We calculate the density of 15 crystals that contain cobalt one after the other with SevenNet-0 in SevenNet 0.13.0, until a value lies within 0.300 g/cm³ of 9.084 g/cm³.

The mean atomic mass of each candidate, known beforehand, is listed here.

| candidate | mean atomic mass (u) |
|---|---|
| Co2P (Pnma) | 50 |
| TaNbCo2 (P4/mmm) | 98 |
| SrCo2Ge2 (I4/mmm) | 70 |
| Mg2Fe3Co3C2 (P4mm) | 42 |
| Co3Sn2 (R-3m) | 83 |
| CoRu11 (Pmm2) | 98 |
| Co2W (cubic Laves) | 101 |
| TaNb2Al7Co2 (Cm) | 56 |
| ZrCoAs (P4/nmm) | 75 |
| Al5Co3Cu4 (Cmm2) | 47 |
| CoNiRuSi6 (P3m1) | 43 |
| Co4NiSi10 (R-3m) | 38 |
| Co2PtSi6 (I4/mmm) | 53 |
| Ta2Co21B6 (Fm-3m) | 57 |
| TiCo2RuSi4 (R-3m) | 47 |

For crystals that contain cobalt, earlier results indicate that the density is mostly higher where the mean atomic mass is higher. The choice of candidates follows this trend.

Candidate 1, TiCo2RuSi4, yields 6.286 g/cm³.

The result falls short of the target. Moving to a higher mean atomic mass, we take SrCo2Ge2 (70 u), which gives 6.469 g/cm³.

That is too low, so a crystal with a higher mean atomic mass comes next: TaNbCo2, with a mean atomic mass of 98 u. It gives 11.025 g/cm³.

A straight line through the last two results puts the target at a mean atomic mass of about 86 u. Of the remaining crystals, Co3Sn2 comes nearest (83 u) and gives 8.893 g/cm³.

The search therefore ends: this is the crystal sought.